The question is which of 10 films that contain indium has a surface energy of 1.464 J/m², within 0.050 J/m². The surface energy is calculated for one candidate at a time with PET-OMAD-S in UPET 0.3.1.

Earlier calculations provide the mean nearest-neighbour distance for all candidates. These values are collected below.

| candidate | crystal structure | film | mean nearest-neighbour distance (Å) |
|---|---|---|---|
| In3SbAsP(010) | Cm | 6.5 Å | 2.6033 |
| Sc2Al2InN5(110) | C2/m | 5.9 Å | 1.9331 |
| Ga3InSbAs3(010) | Cm | 4.2 Å | 2.4651 |
| In3Ru(001) | P4_2/mnm | 7.2 Å | 2.6401 |
| In2PN(11-20) | R3m | 5.7 Å | 2.2110 |
| AgInTe2(11-20) | R3m | 9.2 Å | 2.7371 |
| AlGa2In2As5(100) | Imm2 | 8.2 Å | 2.4881 |
| Ga3In2P5(100) | Imm2 | 6.0 Å | 2.3724 |
| AlGaInN3(11-20) | P3m1 | 6.6 Å | 1.8946 |
| InN(110) | zinc blende | 14.3 Å | 2.1309 |

In earlier results for films that contain indium, the mean nearest-neighbour distance and the surface energy mostly move in opposite directions, a larger mean nearest-neighbour distance corresponding to a lower surface energy. This trend directs the search.

For Ga3In2P5(100), the first candidate, the calculation gives 0.809 J/m². The result falls short of the target. The next candidate is therefore InN(110), whose mean nearest-neighbour distance is smaller at 2.1309 Å. Its result is 1.454 J/m². Since this crystal matches the target of 1.464 J/m², the search concludes with it.